Among 9 crystals of space group P-4m2 that contain arsenic, we looked for a crystal with a Young's modulus of 47.20 GPa, within 2.00 GPa. Each candidate was calculated separately with PET-OMat-S in UPET 0.3.1.

The table below gives the mean nearest-neighbour distance for each candidate, taken from calculations made earlier.

```
candidate    mean nearest-neighbour distance (Å)
In6Sb5As                                    2.83
Li2MnCoAs2                                  2.49
Al3CuAs2S2                                  2.38
Al2SbAs                                     2.56
Al3CuAs2Se2                                 2.45
Li2FeCoAs2                                  2.46
Al3CuAs2Te2                                 2.53
In3AgAs2Te2                                 2.73
InBAs2                                      2.30
```

The choice of the next candidate followed earlier results for crystals of space group P-4m2 that contain arsenic, in which a larger mean nearest-neighbour distance was mostly accompanied by a lower Young's modulus.

We started with Al2SbAs, which gave 82.57 GPa. Because the last result was too high, In6Sb5As, with a larger mean nearest-neighbour distance of 2.83 Å, was calculated next and gave 47.28 GPa. This was the crystal in question, found after two runs.